This section determines, by calculation with r2SCAN in VASP, the strain along [0001] under uniaxial stress that gives HfB2 (P6/mmm) a uniaxial stress of 6.40 GPa to within 0.70 GPa. At settings other than -1.6, -0.8, +0.8 and +1.6 %, no runs could be done.

The first run, at -0.8 %, gives -3.31 GPa.

It is known that more stretching needs more tensile stress. With the current value too low, the search therefore moves to +1.6 %, where the result is 6.61 GPa.

The deviation from the target is now within the tolerance, and the search is concluded.